Problem: which of 11 crystals that contain aluminium has a minimum direct gap of 4.378 eV, within 0.200 eV? I calculate the minimum direct gap with PBE+D3(BJ) in CP2K, one candidate at a time.

I start from the volumes per atom found in earlier calculations, listed here for each candidate.

| candidate | structure | volume per atom (Å³) |
|---|---|---|
| MgAlSe2I | P2/m | 27.2 |
| AlAsO4 | P3_221 | 13.4 |
| Al2O3 | Cmcm | 8.2 |
| AlB3P4 | P-6m2 | 17.4 |
| AlGa3P4 | Pmm2 | 20.3 |
| Al2In4SbP5 | Pm | 25.1 |
| LiAlBr2Cl2 | Cm | 22.3 |
| Al2Ga2InSb5 | Imm2 | 30.4 |
| InAlSb2 | P-4m2 | 32.2 |
| Al2O3 | R-3 | 9.0 |
| Al2O3 | R-3c | 8.6 |

I choose using a trend from earlier results for crystals that contain aluminium: where the volume per atom is larger, the minimum direct gap is mostly smaller.

1. My first choice is Al2Ga2InSb5, which gives 0.315 eV.
2. The result is below the target. Next I try AlB3P4, whose volume per atom is smaller (17.4 Å³), and obtain 0.520 eV.
3. The value is too low, so the next candidate is Al2O3 (Cmcm), with a smaller volume per atom of 8.2 Å³. It yields 4.409 eV.

This crystal meets the requirement, and the search ends.